We are looking among 11 crystals that contain nickel for one with a formation energy of -0.89 eV/atom, to within 0.06 eV/atom. Each candidate is calculated separately with PBE+U in VASP 6.6.1. We have the mean atomic mass for all candidates in hand. Here it is.

```
candidate    structure  mean atomic mass (u)
SrLiNiF6         P-31c                    30
Tl2NiO4           Pnma                    76
LiNi6Ag2F18       P321                    34
ZnCoNiF6        P4_2nm                    33
RbNiPO4         Pna2_1                    34
MgMn3NiO8         R-3m                    29
DyCo3Ni4O12       Im-3                    38
Li5NiOF5        P4/mmm                    17
MnNi3GeO7         P6_3                    35
CrNiCu2F7         Imma                    34
NaBe3NiF9        P-6c2                    20
```

Earlier results for crystals that contain nickel show that those with a higher mean atomic mass mostly have a higher formation energy. We use this to guide the choice among the candidates. First up is NaBe3NiF9, with a result of -3.23 eV/atom. Since we fell short, we look for a higher mean atomic mass. Tl2NiO4, at 76 u, gives -0.86 eV/atom. This is close enough to the target of -0.89 eV/atom, and the search ends with this crystal after two runs.